## Fermi velocity of Ir (fcc) versus shear strain between [001] and [110]: search for a target value

Target: a Fermi velocity of 7.96 ×10⁵ m/s for Ir (fcc), within 0.01 ×10⁵ m/s. The shear strain between [001] and [110] is varied, and each run is calculated with PBEsol in the unnamed code. Only the settings 0, +2.25, +4.5 and +6.75 % are accessible to the calculations.

We start at 0 % and obtain 8.02 ×10⁵ m/s.

With the value of the first run too high at the extreme setting, the search can proceed in one direction only. It continues with +2.25 %, giving 7.97 ×10⁵ m/s.

This lies within the tolerance, and the search is complete.